For CaZn2P2 (P-3m1), the pressure that gives a volume per atom of 15.131 Å³ within 0.100 Å³ is determined with LDA, using CP2K. Only the settings 0, 5, 10 and 20 GPa are available for runs.

A value of 18.023 Å³ results from the initial run at 0 GPa. The value obtained so far is too high. Since pressure lowers the volume per atom, 5 GPa was run next, and 17.036 Å³ was obtained. A linear estimate from the last two runs places the target at about 14.7 GPa. The run is made at 10 GPa, the nearest available setting, and gives 16.271 Å³. The last two runs, joined by a straight line, point to about 17.5 GPa. The nearest setting that can be used is 20 GPa, where 15.126 Å³ is found. With this, 15.131 Å³ is reached within the tolerance, and no further setting is tried.